**Longitudinal speed of sound across crystals of space group R-3: looking for a match to the target**

We looked for a crystal among 8 crystals of space group R-3 whose longitudinal speed of sound is 5.64 km/s, within 0.08 km/s, calculating one candidate at a time using SevenNet-0 in SevenNet. The table lists the volume per atom of the candidates, as obtained in earlier calculations.

```
candidate  volume per atom (Å³)
AlIn3O6                   12.11
NbCo10Mo                  11.68
La2SnPbO6                 16.55
Zr3Nb3Hg2                 20.40
La2AlInO6                 12.80
Li2TaSbO6                 10.83
MnCoO3                    10.04
InFeO3                    11.94
```

Earlier data on crystals of space group R-3 point the way here. Those with a larger volume per atom mostly show a lower longitudinal speed of sound.

The first candidate is Li2TaSbO6, whose longitudinal speed of sound comes out at 6.38 km/s.

Too high, so we looked for a larger volume per atom. The choice is La2AlInO6, whose volume per atom is 12.80 Å³, and the result is 5.67 km/s.

That settles it. This crystal is the one looked for, after two runs in total.